The search is for a crystal among 14 crystals of space group P-6m2 whose maximum zone-centre phonon frequency without LO shift is 608 cm⁻¹, within 20 cm⁻¹. Candidates are calculated one at a time with r2SCAN in VASP.

For each candidate the mean nearest-neighbour distance is already known from earlier work of this kind and appears in the table that follows.

```
candidate  mean nearest-neighbour distance (Å)
Al2CO                                     1.99
SiGe3                                     2.41
Sc3InN4                                   2.15
BaAlGe                                    2.88
Sn2SbI                                    3.18
SrAlSn                                    2.96
Sc3GaN4                                   2.11
Ti2SiGe                                   2.59
WMo3N4                                    2.16
SrAlGe                                    2.80
KSnPBr2                                   2.78
Al2InCuO4                                 1.94
SrAlSi                                    2.78
Ba2TlPCl2                                 3.21
```

Earlier results for crystals of space group P-6m2 show that those with a larger mean nearest-neighbour distance mostly have a lower maximum zone-centre phonon frequency without LO shift. This relation guides the choice among the candidates. For BaAlGe, the first candidate, the calculated maximum zone-centre phonon frequency without LO shift is 344 cm⁻¹. The value falls short of the target, so the search moves to a smaller mean nearest-neighbour distance, taking SiGe3 (2.41 Å). Its result is 407 cm⁻¹. The result is too low. The next candidate therefore has a smaller mean nearest-neighbour distance: Al2CO, at 1.99 Å, which gives 783 cm⁻¹. A straight line through the last two results suggests a mean nearest-neighbour distance near 2.19 Å. WMo3N4, at 2.16 Å, is the nearest remaining candidate and yields 595 cm⁻¹. It is thus the crystal that was looked for.